### Biaxial strain in its plane required for a target minimum direct gap in Mo2SeS3 (single layer)

For Mo2SeS3 (single layer), the biaxial strain in its plane that gives a minimum direct gap of 1.601 eV within 0.020 eV is determined with PBEsol, using FLEUR MaX-R8.1. The crystal structures had been relaxed beforehand with r2SCAN. The available settings are limited to -2.4, -1.2, 0, +1.2 and +2.4 %.

At -2.4 %, a value of 1.739 eV is obtained in the first run. The first run was made at one end of the available settings, and its value was too high. Only settings on one side remain, so -1.2 % was run next. It gave 1.713 eV. The direction of the last step was correct, though not sufficient. At +1.2 %, further along, 1.474 eV is obtained. A linear estimate from the last two runs places the target at about -0.1 %. The run is made at 0 %, the nearest available setting, and gives 1.596 eV. With this, 1.601 eV is reached within the tolerance, and no further setting is tried.